Searching crystals of three elements for a desired maximum zone-centre phonon frequency without LO shift

We searched 11 crystals of three elements for a maximum zone-centre phonon frequency without LO shift of 449.3 cm⁻¹ (within 20.0 cm⁻¹). The maximum zone-centre phonon frequency without LO shift of each candidate was computed in turn with r2SCAN in the unnamed plane-wave code. For reference, the table below lists the volume per atom of each candidate, taken from earlier calculations.

| candidate | structure | volume per atom (Å³) |
|---|---|---|
| ZrVSi2 | P4/mmm | 17.220 |
| GaAgSe2 | I-42d | 24.873 |
| LaCu2Si2 | I4/mmm | 17.031 |
| Ti2AlC | P6_3/mmc | 13.854 |
| InBi2N3 | P-3m1 | 15.409 |
| HfSnS4 | I-4 | 29.436 |
| AlCu2Mo | P4/mmm | 13.069 |
| Ga3InSb4 | P3m1 | 30.432 |
| WMoC | I4_1md | 12.296 |
| NiCuO2 | R-3m | 10.315 |
| TeSO6 | R-3 | 9.470 |

Earlier work on crystals of three elements shows that their volume per atom and maximum zone-centre phonon frequency without LO shift mostly move in opposite directions: a larger volume per atom tends to mean a lower maximum zone-centre phonon frequency without LO shift. This informs our choice.

1. For GaAgSe2, the first candidate, we obtain 240.0 cm⁻¹.
2. The result falls short of the target, which points to a smaller volume per atom. We therefore take ZrVSi2 (17.220 Å³) and obtain 444.4 cm⁻¹.

The result falls within the tolerance, so this is the crystal the search was after.